The aim is to find, among 11 crystals that contain silicon, one with a mean nearest-neighbour distance of 1.91 Å to within 0.03 Å. Each candidate is calculated in turn with PBE in the unnamed code. The mean atomic masses of the candidates, known in advance, are:

| candidate | structure | mean atomic mass (u) |
|---|---|---|
| TaSi5C6 | Pm | 33 |
| Na2Si2O5 | P4/mmm | 20 |
| Co3PtSiGe | Pm | 79 |
| ZrSi2N4 | Pm | 29 |
| Ti3Co3SiGe2 | P-62c | 55 |
| Si2Ge3Sn3 | P3m1 | 79 |
| Si3Ge2 | C2/m | 46 |
| Mn4Al4Co3NiSi4 | P-43m | 42 |
| MoSi2 | P6_222 | 51 |
| Co3NiSi8 | I4/mmm | 38 |
| HfSi2 | P6_422 | 78 |

For crystals that contain silicon, earlier results link a higher mean atomic mass to a larger mean nearest-neighbour distance in most cases. Candidates are picked with this in mind.

1. The first result, for ZrSi2N4, is 1.80 Å.
2. The result falls short of the target. We move to a higher mean atomic mass and take Co3NiSi8 (38 u), which yields 2.32 Å.
3. From the last two results, a linear estimate points to a mean atomic mass of roughly 31 u. Among those left, TaSi5C6 is closest with 33 u. It returns 1.91 Å.

The result is close enough to 1.91 Å, and this crystal completes the search.